Which of 8 crystals that contain hafnium has an effective electron mass of 0.315 mₑ, within 0.010 mₑ? We calculated the effective electron mass with PW91 in SIESTA, one candidate at a time. All structures used here were relaxed beforehand with PBEsol.

As a starting point, the table below lists the band gap of each candidate as obtained in earlier calculations.

```
candidate  structure  band gap (eV)
Zr2HfSnO8        I-4          3.762
ZrHf3O8           Cm          4.196
Hf2SiGeO8         Pm          2.472
HfGeO4       P-42_1m          2.437
Sr2ZrHfO6       P4mm          3.429
BaSrHf2O6       Amm2          3.649
HfSiGeO6          P1          4.516
HfSnPb2O6     P4/mmm          2.407
```

For crystals that contain hafnium, earlier results indicate that the effective electron mass is mostly larger where the band gap is larger. The search made use of this relation.

The calculation for HfSiGeO6, taken first, gives 0.613 mₑ. The value lies above the target. The next candidate, Sr2ZrHfO6, has a smaller band gap of 3.429 eV and gives 0.567 mₑ. To lower the result, we selected a crystal with a smaller band gap: HfGeO4, at 2.437 eV. Its calculation yields 0.429 mₑ. With the value above the target, the search moved to HfSnPb2O6, a crystal with a smaller band gap (2.407 eV), which gives 0.294 mₑ. The search concluded without a match. On the basis of the results obtained and the rule that guided the selection, the desired crystal should have a band gap between 2.407 eV and 2.437 eV, but none of the untried candidates falls within this interval. The closest result was that of HfSnPb2O6, at 0.294 mₑ.